**Locating the biaxial strain in the (0001) plane at which HfSiO4 (R-3m) attains a given volume per atom**

The biaxial strain in the (0001) plane at which the volume per atom of HfSiO4 (R-3m) attains 22.838 Å³, within 0.030 Å³, was located by means of PET-MAD-S 1.6 calculations in UPET. Runs are available at -1.5, -0.75, 0, +0.75 and +1.5 % and at no other settings.

The first run was performed at 0 % and gave 22.886 Å³. The next setting, -1.5 %, was selected on physical grounds: the value so far was too high, and stretching a crystal usually gives it more volume. This run gave 22.614 Å³. As the target lies between the values at -1.5 % and 0 %, a calculation at -0.75 % followed. This gave 22.752 Å³. Although the target of 22.838 Å³ is bracketed by the results for -0.75 % and 0 %, two neighbouring settings, neither lies within the tolerance, so the search stops without a match. The closest result is 22.886 Å³, obtained with 0 %. Interpolating linearly, the target would be reached at roughly -0.27 %.